The aim is to find, among 15 crystals of two elements, a crystal whose minimum optical phonon frequency is within 10.0 cm⁻¹ of 307.2 cm⁻¹. Each candidate is calculated in turn with optB88-vdW in SIESTA.

From earlier calculations, the candidates have the following volumes per atom.

| candidate | structure | volume per atom (Å³) |
|---|---|---|
| CoSi2 | fluorite | 13.1 |
| HgS | wurtzite | 27.0 |
| AuO2 | R-3m | 12.8 |
| Ti2Co | antifluorite | 16.1 |
| IrO2 | rutile | 10.9 |
| SrSi2 | P4_132 | 23.7 |
| BN | wurtzite | 6.0 |
| Zr2Ni | I4/mcm | 18.2 |
| WTe2 | P6_3/mmc | 26.5 |
| CuCl | P4/nmm | 19.2 |
| CsO2 | I4/mmm | 22.6 |
| Na2Te | antifluorite | 32.2 |
| FePt | P4/mmm | 14.1 |
| IrSi2 | fluorite | 16.0 |
| AsP3 | Cm | 21.4 |

Earlier results for crystals of two elements show that those with a larger volume per atom mostly have a lower minimum optical phonon frequency, which guides the choice.

First, IrSi2 is calculated, giving 242.7 cm⁻¹. Being too low, the result calls for a smaller volume per atom. AuO2, with 12.8 Å³, gives 309.1 cm⁻¹. This result is within tolerance of the target, so this is the crystal sought.